Which strain along [1-100] under uniaxial stress gives WS2 (P6_3/mmc) the wanted density

To find the strain along [1-100] under uniaxial stress at which the density of WS2 (P6_3/mmc) is 7.83 g/cm³, within 0.01 g/cm³, I ran a series of calculations with PET-OMat-S+D3(BJ) in UPET 0.3.1. The settings open to us are -1.5, -0.75, 0, +0.75 and +1.5 %, and no other values can be run.

At 0 %, the first calculation came out at 7.78 g/cm³. Since the value was too low and stretching a crystal usually lowers its density, the sensible next step was −0.75 %. It gave 7.82 g/cm³. Since this lies within the tolerance, the search was complete after two runs.